Films that contain gallium screened by band gap

r2SCAN calculations in the unnamed code, done one candidate at a time, are used to find which of 13 films that contain gallium has a band gap within 0.100 eV of 2.066 eV. For each candidate, the mean nearest-neighbour distance is available from earlier calculations:

| candidate | crystal structure | film | mean nearest-neighbour distance (Å) |
|---|---|---|---|
| AlGaInP3(110) | C222_1 | 5.3 Å | 2.3637 |
| CaGa2(10-10) | – | 8 Å, Ga at the surface | 2.8268 |
| Sc3GaN4(100) | I4/mmm | 9.0 Å | 2.1445 |
| GaInO3(100) | C2/m | 12.7 Å | 1.9023 |
| GaIn5N6(10-10) | P31m | 10.4 Å | 2.0465 |
| Ga2InAs3(100) | I-4m2 | 8.3 Å | 2.4739 |
| Y2ScGaN4(010) | Cm | 4.9 Å | 2.0903 |
| AlGa3InP5(11-20) | R3m | 3.9 Å | 2.3061 |
| InGaZnO4(11-20) | R3m | 6.6 Å | 1.9316 |
| AlGaAsP(010) | Cm | 17.7 Å | 2.3755 |
| Hf2GaCd(110) | – | 9 Å, Ga at the surface | 2.9577 |
| AlGaTeO6(100) | P-42_1m | 4.6 Å | 1.8000 |
| AlGa3P2N2(010) | Cm | 3.5 Å | 1.9474 |

Among films that contain gallium, a larger mean nearest-neighbour distance has mostly gone with a smaller band gap in earlier results. This guides which candidate to try next.

1. The search begins with GaInO3(100), for which the band gap is 2.466 eV.
2. This is too high, so we move to a crystal with a larger mean nearest-neighbour distance: GaIn5N6(10-10), with 2.0465 Å. It gives 0.634 eV.
3. From a straight line through the two most recent results, the target corresponds to a mean nearest-neighbour distance of about 1.9338 Å. The closest remaining crystal is InGaZnO4(11-20) (1.9316 Å), with a result of 2.115 eV.

This crystal meets the target within the tolerance, and no further candidates need to be checked.